### Screening crystals that contain aluminium for a target minimum direct gap

The task is to identify, among 10 crystals that contain aluminium, one with a minimum direct gap of 0.97 eV within 0.08 eV. Calculations with PW91 in FLEUR MaX-R8.1 are carried out for one candidate at a time. The structures used here were relaxed beforehand with PBE. The search can draw on the mean atomic mass, which is known for each candidate and listed below.

| candidate | structure | mean atomic mass (u) |
|---|---|---|
| AlGaCu2O4 | P-3m1 | 35.97 |
| Al2SbP | P-4m2 | 51.67 |
| GaAlN2 | Pmn2_1 | 31.18 |
| Sr2AlSbO6 | Fm-3m | 42.00 |
| GaAlP2 | P-4m2 | 39.66 |
| Sc2Al3In3N8 | Cmm2 | 39.21 |
| GaAlP2 | P3m1 | 39.66 |
| YScAlN3 | P3m1 | 33.81 |
| GaAlN2 | P3m1 | 31.18 |
| TaMnAlCo | F-43m | 80.45 |

Among crystals that contain aluminium, earlier results indicate that a higher mean atomic mass mostly goes with a smaller minimum direct gap. The selection of candidates is guided accordingly. The first candidate is AlGaCu2O4, whose minimum direct gap comes out as 1.94 eV. As the value is too high, the search moved to a higher mean atomic mass, taking Al2SbP (51.67 u). The outcome was 0.65 eV. Joining the last two results by a straight line gives a mean atomic mass of about 47.78 u for the target. Among those left, Sr2AlSbO6 (42.00 u) is nearest, and its result was 1.90 eV. The search is complete, and it has not produced a match. Taking the results to date and the guiding rule into account, the mean atomic mass of the wanted crystal should be between 42.00 u and 51.67 u. The untried candidates do not include any with a value in that interval. The closest result obtained was 0.65 eV, for Al2SbP.